Searching point defects in crystals that contain germanium for a chosen substitution energy

Among 10 point defects in crystals that contain germanium, find one with a substitution energy of −0.281 eV to within 0.070 eV. Each candidate needs its own r2SCAN calculation in VASP. We start from known values. Earlier calculations give the change in volume per atom listed here for each candidate.

```
candidate   crystal structure                      defect  change in volume (%)
W2Si3Ge                  P2/m  Sb-doped, cell of 24 atoms                 2.323
Cd2GeSn2O8               C2/m   V-doped, cell of 26 atoms                −2.533
Si7Ge9                   P3m1  In-doped, cell of 48 atoms                 0.779
Si5Ge9                    R3m  Al-doped, cell of 42 atoms                 0.197
SiGe2                   I-4m2  Sn-doped, cell of 30 atoms                 1.632
PdPtGe                  P-62m  Ga-doped, cell of 27 atoms                −0.103
Ru4Si3Ge                   R3  As-doped, cell of 32 atoms                 0.351
ThRu2Ge2               I4/mmm  As-doped, cell of 25 atoms                 0.023
SnGeSiC                P6_3mc  In-doped, cell of 32 atoms                 1.580
Si4Ge                      Cm   P-doped, cell of 30 atoms                −0.781
```

In point defects in crystals that contain germanium, change in volume per atom and substitution energy mostly move together. Those with a larger change in volume per atom tend to have a higher substitution energy. We choose with this in mind.

We begin with Sn-doped SiGe2. It gives 0.340 eV.

The result is above the target. We move to In-doped Si7Ge9, with a smaller change in volume per atom of 0.779 %. Its result is 0.919 eV.

In-doped Si7Ge9 does not follow the rule of thumb. Its result is further from the target. Other things besides the change in volume per atom matter, so we press on. A smaller change in volume per atom should bring the value down. So we try Ga-doped PdPtGe, at −0.103 %. The result is −0.345 eV.

With −0.345 eV, Ga-doped PdPtGe is on target. We needed three runs.